We have 11 crystals that contain oxygen. We want one with a band gap of 0.830 eV, give or take 0.200 eV. Each candidate is calculated in turn, using PBEsol+D3 in GPAW 26.7.0. Before these calculations, each structure was relaxed with PBE+D3(BJ).

We already know the mean atomic mass for every candidate. Here it is:

<table>
<tr><th>candidate</th><th>structure</th><th>mean atomic mass (u)</th></tr>
<tr><td>CuSnO2</td><td>P4mm</td><td>53.6</td></tr>
<tr><td>AlHO2</td><td>Pmmn</td><td>15.0</td></tr>
<tr><td>Bi2Se2O</td><td>P4/nmm</td><td>118.4</td></tr>
<tr><td>BPO4</td><td>I222</td><td>17.6</td></tr>
<tr><td>ZnSn3O4</td><td>I4mm</td><td>60.7</td></tr>
<tr><td>Bi2S2O</td><td>P4/nmm</td><td>99.6</td></tr>
<tr><td>Bi3As5O12</td><td>P1</td><td>59.7</td></tr>
<tr><td>ZnI2O6</td><td>P3</td><td>46.1</td></tr>
<tr><td>SnO</td><td>P4/nmm</td><td>67.4</td></tr>
<tr><td>Sb3As5O12</td><td>P1</td><td>46.6</td></tr>
<tr><td>Bi2Te2O</td><td>P4/nmm</td><td>137.8</td></tr>
</table>

Here a rule from crystals that contain oxygen helps. As the mean atomic mass goes up, the band gap mostly goes down in these crystals. We choose accordingly.

We start with BPO4. The result is 5.945 eV.

Too high, so the next pick has a higher mean atomic mass. That is Bi2S2O, at 99.6 u, and it comes out at 0.790 eV.

That is our crystal. In total we made two runs.